Finding the share of Ti replaced by Ta that gives TiS2 (sheet) a chosen film height

The aim is a film height of 2.897 Å for TiS2 (sheet), within 0.004 Å, and the setting to vary is the share of Ti replaced by Ta. Each run is a PET-OMAD-S calculation in UPET. For this question I work with the settings 0, 6.25, 11.11 and 25 % only, because those are the ones at which a run can be done.

Starting at 25 %, I find 2.928 Å. My first run used a setting at one end of the range, and the value came out too high. That leaves settings on one side only, so I try 11.11 % next, which gives 2.908 Å. The linear estimate from the last two runs is about 3.5 %. The nearest setting I can use is 6.25 %, and there I obtain 2.895 Å. The result lies within the tolerance of the target, so I am done after three runs.